I want the share of Fe replaced by Co at which FeMoB (P-62m) has a formation energy of −0.425 eV/atom, to within 0.001 eV/atom. To find it, I run PBEsol calculations in VASP. The settings available to me are 0, 33.3, 66.7 and 100 %, and nothing in between.

I start at 33.3 %, which gives −0.438 eV/atom. The value is below the target. To learn which direction raises it, I run a second point at 66.7 % and get −0.432 eV/atom. The direction was right, the step too small, so I try 100 % further on, which gives −0.425 eV/atom. That is close enough to the target of −0.425 eV/atom, and I stop.

For reference, here are all the runs described above, in the order they were carried out.

| share replaced (%) | formation energy (eV/atom) |
|---|---|
| 33.3 | −0.438 |
| 66.7 | −0.432 |
| 100 | −0.425 |